## Searching crystals of space group Immm for a wanted mean nearest-neighbour distance

Which of 12 crystals of space group Immm has a mean nearest-neighbour distance of 2.5713 Å, within 0.0300 Å? We calculate the mean nearest-neighbour distance with MACE-MPA-0 in MACE, one candidate at a time. The table below gives the known mean atomic mass of each candidate.

```
candidate  mean atomic mass (u)
IrRu2                       131
ZrHf3Se8                    105
Ti2TaRuO8                    42
Y2AlSi2                      52
ZrNbGe2S8                    49
Sr3Ni2O5                     46
Ce2HfO6                      62
Pt2Ir                       194
TaNbCoRu5                   105
Co2Rh                        74
LuAl2N3                      45
Sc2AlSi2                     35
```

Earlier results give us a rule of thumb for crystals of space group Immm. When the mean atomic mass is higher, the mean nearest-neighbour distance is mostly larger too. This guides which candidate we try.

First candidate: Sr3Ni2O5. Its mean nearest-neighbour distance is 2.1575 Å. We are below the target. So we look for a higher mean atomic mass. ZrHf3Se8, at 105 u, gives 2.6283 Å. That is too high. So next we pick a crystal with a lower mean atomic mass: Co2Rh, at 74 u. It gives 2.5530 Å. It meets the target within the tolerance. We have found our crystal.